The task is to find the biaxial strain in the (0001) plane at which the volume per atom of Co (hcp) reaches 10.58 Å³, within 0.03 Å³. This is determined by calculations with PBEsol in Quantum ESPRESSO. Runs are limited to -1.2, 0, +1.2 and +2.4 %.

Run 1 at 0 % gives 10.39 Å³.

The last value is too low. Because stretching a crystal usually gives it more volume, the search moves to +2.4 %. The result there is 10.76 Å³.

A linear estimate from the last two points puts the target near +1.2 %. The run at +1.2 %, the closest available setting, gives 10.58 Å³.

This meets the target of 10.58 Å³ within the tolerance, and the search stops here.